### A crystal with a target density among crystals of space group P-43m

Among 14 crystals of space group P-43m, a crystal with a density of 3.29 g/cm³ is sought, with a tolerance of 0.10 g/cm³. Each candidate is calculated in turn, using PET-OMat-S in UPET. The candidates and their known mean atomic masses are listed below.

```
candidate  mean atomic mass (u)
Mg3Ni3As4                  54.9
Zn4Te3O                    82.5
SrLiAl3P4                  33.3
BeBi3PS4                   88.4
Mg3Pt3As4                  95.8
Mg3Cu3Sb4                  75.1
Mg3Zn3P4                   39.3
MgMn3Te4                   87.4
Al4SbAs3                   56.8
LiAg3Cl4                   59.0
RbK3Na4S4                  35.2
Sn3As4                     93.7
Sr4GeBr4                   82.5
Mg3Pd3As4                  69.2
```

Earlier results for crystals of space group P-43m point to a relation between mean atomic mass and density. A higher mean atomic mass mostly comes with a higher density. The search is guided by this relation.

The search starts with LiAg3Cl4, which gives 3.79 g/cm³.

Since the result lies above the target, a crystal with a lower mean atomic mass is taken next: Mg3Ni3As4, at 54.9 u, which gives 4.87 g/cm³.

The rule of thumb fails for Mg3Ni3As4, whose result moved away from the target. The mean atomic mass does not determine everything. Since the result is too high, SrLiAl3P4 is chosen next for its lower mean atomic mass of 33.3 u. It yields 2.42 g/cm³.

Line through the last two results: mean atomic mass ≈ 41.0 u. Nearest candidate left is Mg3Zn3P4 at 39.3 u. It gives 3.26 g/cm³.

The target was 3.29 g/cm³, and this result lies within the tolerance. This crystal is therefore the one that was sought.